Which of 13 crystals of three elements has a band gap of 2.8 eV, within 0.2 eV? The candidates are calculated one by one with PBE+D3 in CP2K. All values refer to crystal structures that had been relaxed with LDA in an earlier step.

Prior to the search, the mean atomic mass of each candidate is known. These values are given below.

```
candidate,structure,mean atomic mass (u)
LaAlO3,R-3c,42.8
Li6MgCl8,Fm-3m,23.3
BaCO3,Pnma,39.5
AlInO3,R32,38.0
Zn4SeS3,P3m1,54.6
In2SbP,P3m1,95.6
CuAsS,Pnma,56.8
Ca2Au2Pb,P4/mbm,136.3
Ag3AuS2,R32,97.5
GaInO3,R32,46.5
AlInO3,R3c,38.0
ZnHgSe2,P3m1,106.0
Zn2CdTe3,P3m1,104.3
```

Earlier results for crystals of three elements show that those with a higher mean atomic mass mostly have a smaller band gap. This guides the choice of candidates.

A first calculation for Li6MgCl8 yields 6.4 eV. This is too high, so a crystal with a higher mean atomic mass is taken next: In2SbP, whose mean atomic mass is 95.6 u. It gives 0.0 eV. A straight line through the last two results puts the target at a mean atomic mass of about 64.0 u. Of those left, CuAsS comes nearest (56.8 u), and it gives 0.0 eV. Since the value is too low, a candidate with a lower mean atomic mass follows, namely AlInO3 (R32) with 38.0 u. The calculation gives 2.7 eV. The search is complete, since this crystal meets the target, 2.8 eV.